**Screening of crystals that contain rubidium for a target band gap**

The task was to find which of 11 crystals that contain rubidium had a band gap of 1.84 eV, within 0.10 eV. The band gap was calculated with rev-vdW-DF2 in CP2K for one candidate at a time.

The table below lists the formation energy of each candidate, taken from earlier calculations.

| candidate | structure | formation energy (eV/atom) |
|---|---|---|
| Rb2Pd3Te4 | Fddd | -0.609 |
| CsRbTlSbCl6 | F-43m | -1.509 |
| CsRbPdBr5Cl | Imm2 | -1.319 |
| CsRbTlBiCl6 | F-43m | -1.564 |
| Cs3RbI4 | Im-3m | -1.860 |
| CsRbNaScF6 | P4/nmm | -3.431 |
| RbLi3I4 | Pm-3m | -1.427 |
| RbAuH2S2 | Pm | -0.393 |
| Rb2Pd3Se4 | Fddd | -0.665 |
| Rb2PtF6 | P-3m1 | -2.237 |
| CsRbCd2Br6 | Fm-3m | -1.484 |

Since earlier results for crystals that contain rubidium mostly paired a higher formation energy with a smaller band gap, this was used to decide which candidate to try.

1. For the first candidate, Cs3RbI4, the band gap was 3.45 eV.
2. The value was too high. The next candidate therefore had a higher formation energy: CsRbPdBr5Cl, with -1.319 eV/atom, which gave 0.34 eV.
3. The last two results, joined by a straight line, pointed to a formation energy of about -1.580 eV/atom. The next candidate was therefore CsRbTlBiCl6, with -1.564 eV/atom, and it gave 1.87 eV.

Since this was close enough to 1.84 eV, this crystal was the one looked for and the search ended after three runs.